Consider BaReO3 (cubic perovskite). Calculations with MACE-MPA-0 in MACE 0.3.16 are used to find the biaxial strain in the (111) plane at which its volume per atom equals 13.60 Å³, to within 0.01 Å³. We are restricted to the settings 0, +0.5, +1 and +1.5 %, and no other runs can be performed.

The first run, at 0 %, gives 13.48 Å³.
At this stage the value is too low. It is known that stretching a crystal usually gives it more volume, and so the setting +0.5 % should bring the value closer to the target. The run gives 13.54 Å³.
If the last two results are joined by a straight line, the target falls at about +1.00 %. We calculate at +1 %, the available setting nearest to it, and get 13.60 Å³.
This is within the tolerance of the target, so the search ends here.

The following table brings the runs together in the order in which they were made, so the steps of the exercise can be followed at a glance.

| strain (%) | volume per atom (Å³) |
|---|---|
| 0 | 13.48 |
| 0.5 | 13.54 |
| 1 | 13.60 |